This entry records a search for the biaxial strain in the (100) plane at which Hg3TeS2 (C2) attains a volume per atom of 26.6 Å³ to within 0.1 Å³, using PBE+D3(BJ) in VASP. For this question the available runs cover 0, +1.2, +2.4 and +3.6 % only.

The opening run is made at 0 % and comes out at 26.2 Å³. Given that stretching a crystal usually gives it more volume, a result that is too low calls for a move toward +2.4 %. The run there gives 26.9 Å³.

A straight line through the last two runs reaches the target at about +1.4 %. The nearest available setting is +1.2 %, which gives 26.6 Å³. With this the result falls inside the tolerance, so no further runs are needed.